Among 11 crystals that contain phosphorus, a Debye temperature of 479 K, within 10 K, is sought. Each candidate is calculated in turn with PBEsol in VASP 6.6.1.

The volume per atom of each candidate, known from earlier calculations, is listed below.

```
candidate          volume per atom (Å³)
AlIn2AsP2 (I-4m2)                 24.44
Al4Sb2AsP (Pmm2)                  25.27
Al6Sb2As3P (C2)                   24.46
Mg3AsP (Cmme)                     22.36
AlIn5As3P3 (P3m1)                 25.87
In3AsP2 (P-4m2)                   26.31
Al4AsP3 (R3m)                     21.06
NaLi5P2 (P3m1)                    15.85
Nb2As3P (Cm)                      17.13
Ga3BP4 (P-43m)                    17.67
B12AsP (R3m)                       8.93
```

Within crystals that contain phosphorus, earlier results show volume per atom and Debye temperature mostly moving in opposite directions, a larger volume per atom with a lower Debye temperature. This guides the search.

The search starts with Al4Sb2AsP, which gives 341 K. The value falls short of the target, so the next candidate has a smaller volume per atom. Mg3AsP, at 22.36 Å³, gives 432 K. The last two results, joined by a straight line, suggest a volume per atom of about 20.86 Å³. The nearest candidate still available is Al4AsP3 at 21.06 Å³. It gives 484 K. This is within the tolerance, and the search stops at this crystal after three runs.